Results of the volume per atom search over crystals of space group P-3m1

The question was which of 9 crystals of space group P-3m1 has a volume per atom of 18.30 Å³, within 0.60 Å³. I calculated the volume per atom one candidate at a time with PBE in the unnamed code.

The table gives the mean atomic mass, known beforehand, for each candidate.

| candidate | mean atomic mass (u) |
|---|---|
| Zn4HgSnS6 | 64 |
| BaSr2MgSi2O8 | 37 |
| Sn3TeS2 | 91 |
| K3IBr2 | 67 |
| Rb2IrF6 | 53 |
| BaSr2MgSn2O8 | 50 |
| BaSr2MgGe2O8 | 44 |
| Nb2W | 123 |
| La2Al3BiO9 | 47 |

To choose, I relied on what earlier results show for crystals of space group P-3m1: where the mean atomic mass is higher, the volume per atom is mostly larger too. Starting with K3IBr2, I got a volume per atom of 40.42 Å³. The value was above the target. Going to a lower mean atomic mass meant BaSr2MgSi2O8, at 37 u, which gave 13.50 Å³. A linear estimate from the last two results gives a mean atomic mass of about 42 u. The nearest candidate still left was BaSr2MgGe2O8 (44 u), which gave 14.37 Å³. That is too low, so the next candidate needed a higher mean atomic mass: Rb2IrF6, with 53 u. It gave 17.72 Å³. That puts it within the tolerance, so I stopped the search with this crystal.